This search goes through 11 crystals that contain mercury to find a band gap of 0.73 eV, within 0.04 eV. We calculate the band gap with mBJ in VASP for one crystal at a time. Before these calculations, the crystal structures were relaxed with PBE.

Each candidate comes with a known mean atomic mass, as listed below:

| candidate | structure | mean atomic mass (u) |
|---|---|---|
| Mg2Hg3SeS4 | R3m | 85.8 |
| Cd5HgSe3S3 | Pm | 91.3 |
| Zn3HgS4 | P3m1 | 65.6 |
| Cd2HgSe3 | Imm2 | 110.4 |
| HgPbSe2 | P3m1 | 141.4 |
| Zn6CdHgSe8 | Cm | 83.6 |
| ZnHgSe2 | P3m1 | 106.0 |
| CdHgTeSe | Pmm2 | 129.9 |
| Cd3HgTe2Se2 | P3m1 | 118.9 |
| ZnCdHgSe3 | P3m1 | 102.5 |
| HgPbTeSe | R3m | 153.6 |

Earlier results for crystals that contain mercury show that those with a higher mean atomic mass mostly have a smaller band gap, and this guides the choice of the next candidate.

For Zn3HgS4, the first candidate, the calculated band gap is 1.99 eV. This is too high, so the next candidate has a higher mean atomic mass: HgPbSe2, with 141.4 u. It gives 1.02 eV. Too high, so we pick a crystal with a higher mean atomic mass, namely HgPbTeSe at 153.6 u. It yields 0.74 eV. With this result, the search has found the crystal it needs.